Among 9 crystals that contain cadmium, we look for an effective electron mass of 0.17 mₑ within 0.01 mₑ, running PBEsol calculations in GPAW for one candidate at a time.

The table shows the band gap of every candidate, taken from earlier calculations.

| candidate | band gap (eV) |
|---|---|
| Ta2Cd2O7 (Fd-3m) | 2.009 |
| MgCd3Sn2O8 (Pm) | 0.939 |
| MgZn8CdSe10 (P3m1) | 0.957 |
| MgCd3Te4 (P-43m) | 1.046 |
| ScCd2CuS4 (I-42m) | 1.383 |
| Ga2CdS4 (Cccm) | 0.755 |
| CdZnS2 (Pm) | 1.246 |
| MnCdSe2 (Cm) | 0.809 |
| BaCdWMoO8 (I-4) | 2.599 |

The choice follows a trend from earlier results for crystals that contain cadmium: where the band gap is larger, the effective electron mass is mostly larger. For Ga2CdS4, the first candidate, we get 0.13 mₑ. The last value lies below the target, so the next candidate needs a larger band gap. We choose MgCd3Sn2O8 (0.939 eV), which gives 0.18 mₑ. This is the crystal in question, and the search ends after two runs.